## Finding a crystal with a target maximum zone-centre phonon frequency without LO shift among crystals that contain arsenic

We look for a maximum zone-centre phonon frequency without LO shift of 319.77 cm⁻¹, within 9.00 cm⁻¹, among 10 crystals that contain arsenic, calculating one candidate at a time with PBEsol in GPAW 26.7.0. We already have the mean atomic mass for all of them, as listed below.

| candidate | mean atomic mass (u) |
|---|---|
| GaInSbAs (R3m) | 95.3 |
| BaSrZnAs2 (P3m1) | 88.0 |
| Al4SbAs3 (Amm2) | 56.8 |
| In6AsP5 (Cm) | 76.6 |
| Al4GaAs5 (Imm2) | 55.2 |
| TlBAsP (R3m) | 80.3 |
| Ga5SbAs4 (Imm2) | 77.0 |
| Cd2AsCl (P3m1) | 83.8 |
| FeSiAs (half-Heusler) | 53.0 |
| Mg4As2Se (P-6m2) | 46.6 |

In earlier results for crystals that contain arsenic, the maximum zone-centre phonon frequency without LO shift mostly falls as the mean atomic mass rises, so a higher mean atomic mass points to a lower maximum zone-centre phonon frequency without LO shift. This guides our choice.

Starting with BaSrZnAs2, we get a maximum zone-centre phonon frequency without LO shift of 192.80 cm⁻¹. That is too low, so the next crystal should have a lower mean atomic mass: In6AsP5, with 76.6 u. It gives 334.13 cm⁻¹. Draw a straight line through the last two results: it reaches the target at a mean atomic mass of about 77.8 u. Among those left, Ga5SbAs4 with 77.0 u is nearest. Its result is 265.60 cm⁻¹. The search ends here without a match. From the results so far and the search rule, the crystal we want should have a mean atomic mass between 76.6 u and 77.0 u, but none of the untried candidates falls in that range. The closest result was that of In6AsP5, at 334.13 cm⁻¹.